For MnFe2Ni9 (P4/mmm), the biaxial strain in the (110) plane is changed until the maximum atomic spin moment is 3.15 μB, within 0.01 μB. All runs are done with revPBE in FLEUR. These calculations start from structures relaxed with a different method, PBEsol. Only the values -1.5, 0, +1.5 and +3 % can be sampled in the calculations.

The starting point is 0 %. It gives 3.19 μB. Too high so far. To find the direction, a second run is made at +3 %, giving 3.28 μB. The last two runs, joined by a straight line, point to about -1.3 %. At -1.5 %, the nearest available setting, the result is 3.15 μB. This meets the target of 3.15 μB within the tolerance. The search ends.